Here we look for a crystal with a volume per atom of 15.12 Å³, within 0.30 Å³, among 13 crystals of space group Immm that contain oxygen. One candidate at a time is calculated with PET-MAD-S 1.6 using UPET 0.3.1.

The mean atomic mass of each candidate is already known, as listed in the table below.

```
candidate	mean atomic mass (u)
Zr2NbO6	41
Si3GeO8	24
WSiGe2O8	40
HfTiGe2O8	42
ZrHf2Si4SnO16	39
Ba2PdO3	72
Zr2HfO6	51
Ti2SiGeO8	27
Li2TiO3	18
ZrSiGe2O8	33
Nb3WO8	49
Hf3PbO8	73
Sr2PdO3	55
```

Among crystals of space group Immm that contain oxygen, those with a higher mean atomic mass have mostly shown a larger volume per atom in earlier results. That rule guides the choice here. Starting with ZrSiGe2O8, the calculation yields 9.86 Å³. Because the result is too low, we choose Ba2PdO3, whose mean atomic mass of 72 u is higher. Its result is 17.50 Å³. A straight line through the last two results puts the target at a mean atomic mass of about 60 u. Among the crystals left, Sr2PdO3 comes nearest (55 u), and it gives 15.08 Å³. That does it: Sr2PdO3 gives 15.08 Å³, within range of 15.12 Å³, after three runs.